Which biaxial strain in the (100) plane brings the mean nearest-neighbour distance of AlIn2SbP2 (Imm2) to a set value

The question is which biaxial strain in the (100) plane gives AlIn2SbP2 (Imm2) a mean nearest-neighbour distance of 2.5512 Å, to within 0.0010 Å, and it is answered by PBE calculations in VASP 6.6.1. Here the available settings are -0.75, 0, +0.75 and +1.5 %, and results exist for no others.

The first run, at 0 %, gives 2.5574 Å.

The result up to now is too high. It is known that stretching a crystal usually moves its atoms apart, so the setting should be changed in that sense, and we therefore try -0.75 %, obtaining 2.5507 Å. That is the answer: -0.75 %, with a value of 2.5507 Å, meets the target of 2.5512 Å, found after two runs.